# Determination of the biaxial strain in the (0001) plane at which MoTeSe (P-6m2) attains a specified maximum zone-centre phonon frequency without LO shift

The question considered is which biaxial strain in the (0001) plane brings the maximum zone-centre phonon frequency without LO shift of MoTeSe (P-6m2) to 348 cm⁻¹, with a tolerance of 1 cm⁻¹. It is answered by LDA calculations in VASP 6.6.1. Calculations are available only at the following settings: -4.5, -3, -1.5 and 0 %.

The run at 0 %, the first of the series, gives 342 cm⁻¹.

A value that is too low at the outermost setting leaves only one direction open. This was the outcome of the first run, and the search continued with -1.5 %, which gave 347 cm⁻¹. The result is close enough to 348 cm⁻¹, so no further runs are needed. The search took two runs.